For MnNiSb (half-Heusler), the aim is a lattice parameter a of 5.875 Å, within 0.020 Å, and the quantity to be varied is the pressure. The calculations were carried out at the SevenNet-0 level in SevenNet. Calculations are, however, available only at 0, 5, 10, 15 and 20 GPa, so the answer must be drawn from these settings alone.

Starting at 0 GPa, one obtains 5.922 Å. 10 GPa is the setting taken next. The reasoning is straightforward: the value is at present too high, and pressure usually shortens the lattice parameters. At 10 GPa the calculation gives 5.723 Å. Since 0 GPa and 10 GPa bracket the target, 5 GPa, lying between them, is tried next and yields 5.812 Å. No setting meets the requirement. The target of 5.875 Å lies between the results for 0 GPa and 5 GPa, which are neighbouring settings, but neither result is within the tolerance. The closer of the two is 0 GPa, with 5.922 Å. Linear interpolation between them reaches the target at about 2.1 GPa.